### Screening crystals of four elements by effective hole mass

The task: among 9 crystals of four elements, find one with an effective hole mass of 0.34 mₑ, within 0.06 mₑ. Each candidate is calculated in turn with TPSS in VASP. Before these calculations, the crystal structures had been relaxed with another method, r2SCAN.

Earlier calculations give the band gap of each candidate. The table lists them.

```
candidate     structure  band gap (eV)
Al5Ga3Sb3As5         Cm            0.4
TiAl2PbO6           R32            0.8
MgZnCd2Se4           Cm            1.3
MgZnCd2Te4           Cm            1.3
Mg4TiSiO8          P3m1            4.6
Al4In2WO12           P1            2.9
Sc2Al3InN6           Cm            1.8
Si2GeSnO8          Imm2            2.9
KScHf2O6           Amm2            3.6
```

We can use a trend here. Earlier results for crystals of four elements show that the effective hole mass is mostly larger where the band gap is larger. This points to the next candidate.

For Sc2Al3InN6, the first candidate, the calculation gives 0.74 mₑ. The value is above the target. Next is MgZnCd2Se4, with a smaller band gap of 1.3 eV. It gives 0.30 mₑ. It meets the tolerance. This crystal is the answer, found after two runs.